# Which pressure gives InB7N8 (Cmm2) the desired lattice parameter a

Target: a lattice parameter a of 5.3117 Å for InB7N8 (Cmm2), within 0.0010 Å. Setting: pressure. Method: rev-vdW-DF2 in VASP. Calculations are available only at 0, 2, 4 and 8 GPa.

At 8 GPa, the result is 5.2981 Å. The current result is too low. It is known that pressure usually shortens the lattice parameters. The search therefore moves to 2 GPa, which gives 5.3193 Å.

Drawing a straight line through the last two results points to about 4.2 GPa. At the nearest setting, 4 GPa, the result is 5.3118 Å. The result lies within the tolerance. The search ends after three runs.